## Selection by minimum direct gap within crystals of two elements

This section reports on a search among 13 crystals of two elements for one with a minimum direct gap of 1.7 eV, with a tolerance of 0.2 eV. Each candidate is calculated in turn with PBE0 in VASP. Prior to these calculations, the crystal structures had been relaxed with PBEsol.

The search can draw on the mean atomic mass, which is known for each candidate and listed below.

```
candidate	structure	mean atomic mass (u)
CdO	wurtzite	64
TiO2	C2/m	27
InAs	wurtzite	95
Sn3N4	Fd-3m	59
AlF3	ReO3 type	21
NaI	rock salt	75
TiO2	Pbca	27
CeO2	fluorite	57
SiGe7	P3m1	67
Si3N4	I-43d	20
P2O3	Pccn	22
ScN	P6_3/mmc	29
Na3As	P6_3/mmc	36
```

Among crystals of two elements, earlier results indicate that a higher mean atomic mass mostly goes with a smaller minimum direct gap. The selection of candidates is guided accordingly.

The first candidate is SiGe7, whose minimum direct gap comes out as 1.4 eV.

Because the result is too low, a candidate with a lower mean atomic mass followed, namely CdO with 64 u. The calculated value is 1.8 eV.

This identifies the crystal sought, and no further candidates need to be examined.